The aim is to find the biaxial strain in the (0001) plane that brings the mean nearest-neighbour distance of ZrHfSe4 (P-3m1) to 2.6838 Å, within 0.0010 Å. We answer this with PBE+D3(BJ) in VASP. The available settings are limited to -1, 0, +1 and +2 %.

The first run, at 0 %, gives 2.6762 Å. So far the result is too low. From physics, stretching a crystal usually moves its atoms apart. This points to +1 %, and the run gives 2.6836 Å. This value is within the tolerance, which ends the search.